Which of 12 crystals that contain tellurium has a band gap of 0.752 eV, within 0.060 eV? The band gap is calculated with PBE0 in VASP 6.6.1, one candidate at a time. The structures used here come from an earlier relaxation with PBE+D3(BJ). Each candidate comes with its mean atomic mass, which is already known:

```
candidate           mean atomic mass (u)
BiSb3Te4S2 (Cm)                   114.88
Ga2TeSe (P-6m2)                    86.50
Mo4Te5S3 (Pm)                      93.17
Ga2TeSe (P-3m1)                    86.50
BiSb3Te3Se3 (R3m)                 119.40
InTe (P6_3/mmc)                   121.21
Ga8Te2Se3S3 (P3m1)                 71.63
InBiTeSe2 (R3m)                   121.87
BiSbTe3 (R3m)                     142.71
Bi3SbTe6 (R3m)                    151.43
AlAuTeSe (Pmm2)                   107.63
Hf2TeSe3 (P2_1/m)                 120.25
```

Among crystals that contain tellurium, a higher mean atomic mass mostly goes with a smaller band gap, as earlier results show. The search uses this to pick candidates.

The calculation for Ga8Te2Se3S3, the first candidate, gives 1.699 eV.

The value exceeds the target. A crystal with a higher mean atomic mass is next, BiSb3Te4S2 with 114.88 u, and it gives 0.761 eV.

The match is within the tolerance, so the search over crystals is complete.